This entry finds the pressure at which the volume per atom of Cu3Pd3Sn2 (R-3m) reaches 14.186 Å³, within 0.070 Å³. Calculations with PET-MAD-S 1.6 in UPET 0.3.1 supply each value. Runs are possible at 0, 4, 8 and 16 GPa only.

The first run, at 4 GPa, gives 14.571 Å³. So far the result is too high, and pressure lowers the volume per atom. The next run therefore uses 16 GPa and yields 13.617 Å³. The last two runs, joined by a straight line, point to about 8.8 GPa. The search takes 8 GPa, the nearest available, and obtains 14.208 Å³. With this result inside the tolerance, the search concludes after three runs.